The search covers 13 crystals of three elements, with the aim of finding a minimum direct gap of 5.8 eV (tolerance 0.1 eV). Candidates were calculated one after another with PW91 in VASP.

The following table lists the known mean atomic mass of each candidate.

| candidate | structure | mean atomic mass (u) |
|---|---|---|
| TaSbO5 | Pm | 54.67 |
| CdHgS2 | P-4m2 | 94.28 |
| MgCdSe2 | R-3m | 73.66 |
| Sc2GeTe4 | I-4m2 | 96.13 |
| GeSnO4 | Cmmm | 42.56 |
| YTaO4 | P-4m2 | 55.64 |
| ZrTiO4 | P-4m2 | 33.85 |
| KNaO | half-Heusler | 26.03 |
| SiGeO4 | Cmmm | 27.45 |
| ZnCdTe2 | P-4m2 | 108.25 |
| Li5BrCl4 | I4/mmm | 25.64 |
| W2MoO9 | Cmmm | 50.64 |
| ZrGeO4 | P-4m2 | 37.98 |

Among crystals of three elements, a higher mean atomic mass has mostly gone with a smaller minimum direct gap in earlier results, and the selection was made accordingly. First, SiGeO4 was calculated. The result is 2.6 eV. Since the value falls short of the target, Li5BrCl4 was taken next because of its lower mean atomic mass of 25.64 u. The result is 5.8 eV. This crystal meets the criterion, and the search stops here.